## Which biaxial strain in the (001) plane gives C (diamond) the in-plane stress I want

This page records a search for the biaxial strain in the (001) plane that brings the in-plane stress of C (diamond) to 21.68 GPa (tolerance 2.00 GPa), using PBEsol in VASP. The only settings available for runs are -2, -1, +1 and +2 %.

Starting at +1 %, I get 11.30 GPa. The result so far is too low. Since more stretching needs more tensile stress, I moved to +2 %, which gives 21.79 GPa. That is close enough to 21.68 GPa, so I ended the search here.